Searching crystals that contain titanium for a given density of states near the Fermi level

This search looks for a crystal with a density of states near the Fermi level of 0.361 states/eV per atom, within 0.020 states/eV per atom, among 8 crystals that contain titanium. The density of states near the Fermi level is calculated with PBE in FLEUR, one candidate at a time. The crystal structures were relaxed beforehand with PBEsol.

The search uses the known mean atomic mass of each candidate, given below.

| candidate | structure | mean atomic mass (u) |
|---|---|---|
| TiGe3 | I4/mmm | 66.44 |
| TiPdSi | P4/nmm | 60.79 |
| TiH2 | fluorite | 16.63 |
| Ti2NbCN2 | P3m1 | 38.11 |
| Ti2O | CdI2 type | 37.24 |
| ZrHfTi2N4 | Pmmm | 52.68 |
| TiSn2 | I4/mcm | 95.10 |
| TiWSi | P-62m | 86.60 |

For crystals that contain titanium, earlier results show a trend. Where the mean atomic mass is higher, the density of states near the Fermi level is mostly higher. The choice of candidates follows this trend.

1. The search starts with TiGe3. The result is 0.599 states/eV per atom.
2. This result is too high. The next candidate therefore has a lower mean atomic mass. It is Ti2O, with a mean atomic mass of 37.24 u. Its result is 0.361 states/eV per atom.

The target of 0.361 states/eV per atom is met by this crystal. The search stops after two runs.